At what biaxial strain in the (0001) plane does the volume per atom of SiO2 (P3_221) come to 12.616 Å³, within 0.030 Å³? To answer this, we carried out PBEsol+D3(BJ) calculations with GPAW 26.7.0. The setting can take only the values -1, 0, +1 and +2 %, and no other values were available for the calculations.

A first run at 0 % gives 12.391 Å³.

Our value is too low. We know that stretching a crystal usually gives it more volume, so the next setting to try is +1 %, and it yields 12.607 Å³. This value is close enough to the target of 12.616 Å³, and no further runs are needed.